To find the thickness of a film with (010) faces for which the band gap of CdGeN2 (Pna2_1) is 1.011 eV (within 0.010 eV), I ran a series of PBEsol calculations in the unnamed code. Only 3.4, 6.9, 10.3 and 13.7 Å can be used as settings.

A first run at 3.4 Å results in 1.421 eV.

First run: an extreme setting, and the value is too high. There is nothing further out in that direction, so the search moves the other way. 10.3 Å gives 1.052 eV.

The last step went in the right direction but not far enough, so I continued to 13.7 Å. It gives 1.018 eV.

This is within the tolerance of the target, so I stopped the search here.